**A screen of crystals of three elements by effective hole mass**

Using PBEsol in PySCF 2.15.1, we calculate the effective hole mass of 15 crystals of three elements one by one until one reaches 2.3 mₑ, within 0.1 mₑ. All structures were first relaxed with PBE. Only then were the listed properties calculated, with a different method. The following table collects the minimum direct gap of the candidates from earlier calculations.

```
candidate	minimum direct gap (eV)
BaCd2P2 (P-3m1)	0.5
ZnSiN2 (P3m1)	0.8
B4PN3 (P-43m)	1.6
La2Se2S (P-6m2)	1.3
KSbSe2 (P2/c)	1.1
CsNbO3 (R3m)	3.7
Ge2PbTe3 (P-3m1)	0.5
Pb2SeS (R3m)	1.4
YAlO3 (cubic perovskite)	3.4
K2AgBi (Cmcm)	0.9
Al2SbAs (R3m)	0.3
InP2N3 (Cm)	0.5
OsSbP (Pmn2_1)	0.9
Hf3Si3N8 (P-6)	2.3
CdPbSe2 (Pmn2_1)	1.2
```

Within crystals of three elements, the effective hole mass has mostly been larger where the minimum direct gap is larger, according to earlier results. This rule, limited to crystals of three elements, steers the choice of candidates. The first candidate is CdPbSe2, with an effective hole mass of 0.5 mₑ. Since the result lies below the target, we turn to a crystal with a larger minimum direct gap. This is YAlO3, at 3.4 eV, and it gives 0.7 mₑ. The value is too low. A larger minimum direct gap should help, so CsNbO3 (3.7 eV) is next. Its result is 2.3 mₑ. That is within the tolerance of the target, and this crystal is the one we wanted.